Selecting among crystals of three elements by their transverse speeds of sound

This search targets a transverse speed of sound of 2.298 km/s (within 0.070 km/s) among 13 crystals of three elements. I calculate candidates one by one with PBEsol+D3(BJ) in VASP.

The following table lists the mean atomic mass of all candidates, which is known beforehand.

| candidate | structure | mean atomic mass (u) |
|---|---|---|
| CuInS2 | P-4m2 | 61 |
| Al4As3P | P-43m | 45 |
| ZnCd3Te4 | P-43m | 114 |
| Sr3BiN | Pm-3m | 97 |
| In4SbAs3 | P-43m | 101 |
| Ga4SbAs3 | P-43m | 78 |
| Al4As3P | Amm2 | 45 |
| ZnCd3Se4 | P-43m | 90 |
| Sr3BiP | Pm-3m | 101 |
| Al4SbAs3 | P-43m | 57 |
| Sr3BiAs | Pm-3m | 109 |
| ZnCd3S4 | P-43m | 66 |
| Al4AsP3 | P-43m | 34 |

In earlier results for crystals of three elements, candidates with a higher mean atomic mass mostly showed a lower transverse speed of sound. I choose the next candidate accordingly. I begin with Sr3BiAs and find a transverse speed of sound of 2.152 km/s. With the result below the target, I move to In4SbAs3, whose mean atomic mass of 101 u is lower. The calculation gives 2.006 km/s. Contrary to the rule of thumb, In4SbAs3 lies further from the target, which shows that the mean atomic mass alone does not decide the outcome. With the result below the target, I move to ZnCd3Se4, whose mean atomic mass of 90 u is lower. The calculation gives 1.710 km/s. ZnCd3Se4 does not follow the rule of thumb, indicating that factors other than the mean atomic mass also count. Since the value is too low, the next candidate should have a lower mean atomic mass. I take ZnCd3S4 (66 u), which yields 2.020 km/s. Since the value is too low, the next candidate should have a lower mean atomic mass. I take Al4SbAs3 (57 u), which yields 3.021 km/s. A linear estimate from the last two points gives a mean atomic mass of about 64 u. I therefore calculate CuInS2, with 61 u the closest remaining, and get 2.252 km/s. The value agrees with 2.298 km/s within the tolerance, so this crystal is the answer to the search.